## Which of the crystals that contain calcium has the bulk modulus we need

Goal: find, among 12 crystals that contain calcium, a crystal whose bulk modulus is 113.93 GPa give or take 4.00 GPa. Method: SevenNet-0, code: SevenNet 0.13.0, one crystal per run. For each candidate, the volume per atom is known from earlier calculations and is given in the following table.

```
candidate   structure  volume per atom (Å³)
CaPd        CsCl type                22.055
Ca3Ru2O7       I4/mmm                12.663
SrCaHf2O6        Amm2                13.236
Ca3ZnCu2O6       P2/m                12.161
CaZn2CdO4          Pm                14.434
SrCa6Si        P4/mmm                36.497
Ca3SnO          Pm-3m                22.708
CaMgNi4O8         I-4                10.980
Ca2ClF3           R3m                17.269
Ca2CrWO8        I-4m2                15.095
SrCaCr2Bi4       P4mm                29.250
SrCa4O5          C2/m                14.845
```

Among crystals that contain calcium, a larger volume per atom mostly goes with a lower bulk modulus, according to earlier results. This tells us where to look first.

We start with SrCa6Si, which gives 16.71 GPa. Too low. The next candidate is Ca2ClF3, with a smaller volume per atom of 17.269 Å³, and it gives 48.76 GPa. That is too low, so next we take a crystal with a smaller volume per atom: CaMgNi4O8, whose volume per atom is 10.980 Å³. It gives 112.49 GPa. That is within the tolerance, so this is the crystal we were looking for.